### Looking for the pressure that gives Pd (fcc) the wanted shortest interatomic distance

This search looks for the pressure that brings the shortest interatomic distance of Pd (fcc) to 2.741 Å (tolerance 0.002 Å). Calculations use r2SCAN in the unnamed code. The available settings are limited to -1, 0, 5 and 10 GPa, and the answer must be sought among these.

Run 1 at −1 GPa gives 2.769 Å.
5 GPa is the next setting to try, since the current value is too high and pressure usually brings the atoms closer together. It comes out at 2.740 Å.
This falls within the tolerance of the target, and the search ends after two runs.